# Screening silicon-doped crystals for a target substitution energy

Which of 16 silicon-doped crystals has a substitution energy of 2.959 eV, within 0.300 eV? I calculate the substitution energy candidate by candidate with HSE06 in the unnamed code. The table below lists the change in volume per atom of each candidate, taken from earlier calculations.

| candidate | crystal structure | defect | change in volume (%) |
|---|---|---|---|
| Y2CN2O2 | P6_3/mmc | Si-doped, cell of 42 atoms | 1.806 |
| Sc2C | CdI2 type | Si-doped, cell of 27 atoms | 4.345 |
| Ba2SnO4 | I4/mmm | Si-doped, cell of 35 atoms | -3.244 |
| Sc2Ge2O7 | C2/m | Si-doped, cell of 33 atoms | -1.426 |
| Pd | fcc | Si-doped, cell of 27 atoms | -0.871 |
| TaC | rock salt | Si-doped, cell of 54 atoms | 1.843 |
| ZnTe | zinc blende | Si-doped, cell of 32 atoms | 1.579 |
| Nb2GaC | P6_3/mmc | Si-doped, cell of 32 atoms | -0.596 |
| InAs | rock salt | Si-doped, cell of 32 atoms | 0.019 |
| CaC2 | C2/m | Si-doped, cell of 72 atoms | 1.143 |
| TiN | rock salt | Si-doped, cell of 54 atoms | -0.612 |
| ZrZnN2 | P3m1 | Si-doped, cell of 36 atoms | 2.903 |
| Sc6In2O | Fm-3m | Si-doped, cell of 36 atoms | -1.535 |
| SrTiO3 | I4/mcm | Si-doped, cell of 40 atoms | 6.215 |
| La2MgGeO6 | R-3 | Si-doped, cell of 40 atoms | -1.446 |
| Ti2GaC | P6_3/mmc | Si-doped, cell of 32 atoms | -0.857 |

I guide the choice by a trend seen in earlier results for silicon-doped crystals: those with a larger change in volume per atom mostly have a higher substitution energy.

I begin with Si-doped Ba2SnO4 and obtain a substitution energy of -2.147 eV.

With the result below the target, I go to a larger change in volume per atom and calculate Si-doped InAs (0.019 %). It gives 1.329 eV.

From a straight line through the previous two points, I expect the target at a change in volume per atom of roughly 1.549 %. I calculate Si-doped ZnTe (1.579 %), the nearest one left, and obtain 2.970 eV.

That matches the target of 2.959 eV within the tolerance, and I stop after three runs.